This search looks among 9 crystals that contain copper for one whose Young's modulus equals 153 GPa, within 3 GPa. Candidates are calculated one after the other with EAM in LAMMPS. For each candidate, the mean nearest-neighbour distance is already known from previous calculations and is listed below.

| candidate | mean nearest-neighbour distance (Å) |
|---|---|
| CoNi2Cu2 (R-3m) | 2.50 |
| CuAuPd (P2/c) | 2.69 |
| Fe3Cu5 (P4mm) | 2.54 |
| Co5Cu2Ag (Pm) | 2.54 |
| TiCuAg2 (P3m1) | 2.77 |
| Al7Co2Ni2Cu4 (P3m1) | 2.51 |
| Co2Cu2Ag (R3m) | 2.55 |
| Co5Cu (Cm) | 2.50 |
| Co3Cu5 (P2/m) | 2.52 |

For crystals that contain copper, earlier results indicate that the Young's modulus is mostly lower where the mean nearest-neighbour distance is larger. The search uses this to decide which candidate to try.

Starting with CoNi2Cu2, the calculated Young's modulus is 179 GPa.

The last result exceeds the target, so Co2Cu2Ag is calculated next, with a larger mean nearest-neighbour distance of 2.55 Å. It gives 108 GPa.

From the last two points, a straight line predicts a mean nearest-neighbour distance of roughly 2.52 Å. The nearest remaining crystal is Co3Cu5, with 2.52 Å. It yields 153 GPa.

This crystal is the one that was looked for, so the search ends here.